At which biaxial strain in the (0001) plane does the density of Ge3Sn (P-3m1) reach 5.196 g/cm³, within 0.020 g/cm³? I ran PBEsol calculations in the unnamed code to find out. The runs are limited to the following settings: 0, +1.5, +3 and +4.5 %.

Starting point 0 %, result 5.443 g/cm³. The value so far is too high. Since stretching a crystal usually lowers its density, the next run goes to +3 %, which gives 5.183 g/cm³. That is within the tolerance, so the search stops here.